Among 11 crystals of space group Amm2 that contain germanium, one with a minimum optical phonon frequency of 43.5 cm⁻¹, within 6.0 cm⁻¹, is sought. Calculations use PET-MAD-S 1.6 in UPET, one candidate per run.

Each candidate's mean atomic mass is known in advance:

```json
[
  {"candidate": "Pd2Pt4Ge3", "mean atomic mass (u)": 134.56},
  {"candidate": "W2SiGe3", "mean atomic mass (u)": 102.28},
  {"candidate": "Ta2Si3Ge", "mean atomic mass (u)": 86.46},
  {"candidate": "SiGe7", "mean atomic mass (u)": 67.06},
  {"candidate": "GePb4C3", "mean atomic mass (u)": 117.18},
  {"candidate": "SiGe", "mean atomic mass (u)": 50.36},
  {"candidate": "Al3GeB5", "mean atomic mass (u)": 23.07},
  {"candidate": "VMoSi3Ge", "mean atomic mass (u)": 50.63},
  {"candidate": "GeSn4C3", "mean atomic mass (u)": 72.94},
  {"candidate": "Mo2Si3Ge", "mean atomic mass (u)": 58.13},
  {"candidate": "PdPtGe", "mean atomic mass (u)": 124.71}
]
```

Earlier results for crystals of space group Amm2 that contain germanium mostly pair a higher mean atomic mass with a lower minimum optical phonon frequency. The next candidate is chosen on that basis.

Starting with SiGe, the calculated minimum optical phonon frequency is 77.5 cm⁻¹.

The result is above target. Next is SiGe7, with a higher mean atomic mass of 67.06 u, giving 60.9 cm⁻¹.

A straight line through the last two results puts the target at a mean atomic mass of about 84.56 u. Closest among those left is Ta2Si3Ge (86.46 u), which gives 126.9 cm⁻¹.

Ta2Si3Ge shifted the value the wrong way. Mean atomic mass does not account for everything here. To bring the value down, Pd2Pt4Ge3 (mean atomic mass 134.56 u, so higher) is tried: 39.2 cm⁻¹.

The result lies within the tolerance, so the search stops at this crystal.